Among 9 crystals that contain arsenic, we look for a maximum atomic spin moment of 1.1 μB. Anything within 0.1 μB will do. The maximum atomic spin moment comes from PW91 calculations in SIESTA, done for one candidate after another. Before these calculations, each structure was relaxed with PBEsol.

We already know the density of states near the Fermi level of every candidate from earlier calculations. Here they are.

```
candidate    structure  DOS within 0.2 eV of the Fermi level (states/eV per atom)
Fe2Ni2AsP         R-3m                                                      1.019
BaCoPtAs2        I-4m2                                                      0.681
Mn2Cu2SbAs        P4mm                                                      0.579
Mn2Cu2BiAs        P4mm                                                      0.535
BaCo2As2        I4/mmm                                                      0.909
CsFe2As2        I4/mmm                                                      0.774
Mn2Cu2AsP         P4mm                                                      0.632
Zn3CrAs2Cl2       Cmm2                                                      0.227
Mn2Cu2PbAs        P4mm                                                      0.421
```

Among crystals that contain arsenic, a higher density of states near the Fermi level mostly goes with a smaller maximum atomic spin moment. This guides our choice.

Candidate one is Zn3CrAs2Cl2, with a result of 3.7 μB.

Since the value exceeds the target, the next candidate should have a higher density of states near the Fermi level. This is Mn2Cu2AsP, at 0.632 states/eV per atom, which yields 2.4 μB.

Too high, so the next pick has a higher density of states near the Fermi level. That is CsFe2As2, at 0.774 states/eV per atom, and it comes out at 1.0 μB.

This crystal is the one we were looking for.